The aim is to find which of 11 crystals that contain fluorine has a bulk modulus of 20.6 GPa, within 3.0 GPa. The bulk modulus is calculated with CHGNet 0.3.0 in the chgnet package, one candidate at a time.

For each candidate, the volume per atom has already been calculated. These values are given in the table that follows.

| candidate | volume per atom (Å³) |
|---|---|
| K2NaInF6 (Fm-3m) | 16.62 |
| K2NaAlF6 (Fm-3m) | 14.05 |
| Na2MnFeF6 (C2/m) | 12.65 |
| CoNiF4 (Cmmm) | 11.85 |
| Tl2SnF6 (P-3m1) | 18.68 |
| Ba2Fe2Se2OF2 (I4/mmm) | 20.07 |
| MnNF (Pmn2_1) | 10.48 |
| ZnF2 (Pbcn) | 12.04 |
| CsRbSiF6 (F-43m) | 19.12 |
| Na2NiF6 (Fm-3m) | 12.34 |
| Cs2NiF6 (Fm-3m) | 20.52 |

The choice is guided by earlier results for crystals that contain fluorine, in which a larger volume per atom was mostly accompanied by a lower bulk modulus.

1. The first calculation is made for Na2MnFeF6 and yields 44.1 GPa.
2. The value exceeds the target. The next choice is K2NaInF6, which has a larger volume per atom of 16.62 Å³, and the calculation gives 35.2 GPa.
3. Because the last result is too high, the search moves to a crystal with a larger volume per atom, namely Tl2SnF6 (18.68 Å³). The result is 20.1 GPa.

Since this result is within the tolerance of the target value, the search among the candidates is complete.